For Zr2HfTiO8 (C222), the strain along [001] under uniaxial stress is to be found at which the uniaxial stress equals -1.15 GPa within 0.20 GPa. Runs are made with r2SCAN in the unnamed code. The available settings are restricted to -1.6, -0.8, +0.8 and +1.6 %.

Starting at +1.6 %, the calculation yields 2.15 GPa.

A value that is too high has been obtained up to this point. Given that more stretching needs more tensile stress, the next run is made at +0.8 %. The result is 1.07 GPa.

A straight line through the last two runs reaches the target at about -0.84 %. The nearest available setting, -0.8 %, gives -1.05 GPa.

The tolerance is met, and no further runs are needed. In all, three runs were made.